The aim of this numerical experiment is to find, among 14 crystals that contain aluminium, one whose effective electron mass is 0.15 mₑ within 0.01 mₑ. The effective electron mass is calculated with PBE in VASP, one candidate at a time.

For each candidate, the band gap is already known from previous calculations, as the table shows.

| candidate | band gap (eV) |
|---|---|
| Sc2AlBiO6 (R32) | 1.696 |
| ScAlAg2O4 (P-3m1) | 1.566 |
| Y2Al2GaInN6 (P1) | 2.287 |
| ScAl2BP4 (P3m1) | 0.819 |
| Al4As3N (I-42m) | 0.679 |
| Al6GaBN8 (P-42m) | 3.271 |
| Al4Ga2SbAs4P (C222) | 0.990 |
| Al3Ga2Sb3As2 (Cm) | 0.339 |
| Al5Ga2InN8 (P-42m) | 2.371 |
| AlHO2 (Pmn2_1) | 5.687 |
| Zn2Al3InO8 (Cm) | 2.104 |
| ZnAlGaO4 (R3m) | 1.778 |
| AlP (wurtzite) | 1.959 |
| Sc2AlGa3N6 (Cm) | 1.902 |

For crystals that contain aluminium, earlier results indicate that a larger band gap mostly comes with a larger effective electron mass, so the next candidate is picked accordingly. As the first candidate we take ScAl2BP4. Its effective electron mass comes out at 0.25 mₑ. This is too high, so the next candidate should have a smaller band gap. We choose Al3Ga2Sb3As2, whose band gap is 0.339 eV, and obtain 0.04 mₑ. The straight line through the last two results hits the target near 0.590 eV in band gap. Of the crystals left, Al4As3N is nearest, with 0.679 eV. It comes out at 0.15 mₑ. The crystal therefore matches the target within the tolerance and is the one the search was looking for.